Aim: find among 15 crystals with the cubic perovskite structure one whose lattice parameter a is 3.52 Å, within 0.04 Å. Candidates are run one by one with PBE in Quantum ESPRESSO. Known values of mean atomic mass for all candidates:

| candidate | mean atomic mass (u) |
|---|---|
| BaNbO3 | 55.6 |
| CsMgF3 | 42.8 |
| RbSnI3 | 117.0 |
| CsSrF3 | 55.5 |
| CsCaF3 | 46.0 |
| CaTaO3 | 53.8 |
| KCdF3 | 41.7 |
| ZnCuH3 | 26.4 |
| SrNbO3 | 45.7 |
| KTiH3 | 18.0 |
| LaAgO3 | 59.0 |
| RbCdF3 | 51.0 |
| BaMoO3 | 56.3 |
| ZnInH3 | 36.6 |
| RbZnF3 | 41.6 |

Earlier results for crystals with the cubic perovskite structure show that those with a higher mean atomic mass mostly have a larger lattice parameter a, which guides the choice here.

We begin with LaAgO3. Its lattice parameter a is calculated as 4.10 Å. As the result is above the target, the next candidate should have a lower mean atomic mass. ZnInH3, at 36.6 u, comes out at 3.87 Å. That is too high, so a crystal with a lower mean atomic mass is next: ZnCuH3, whose mean atomic mass is 26.4 u. It gives 3.52 Å. That is the one. Three runs in all.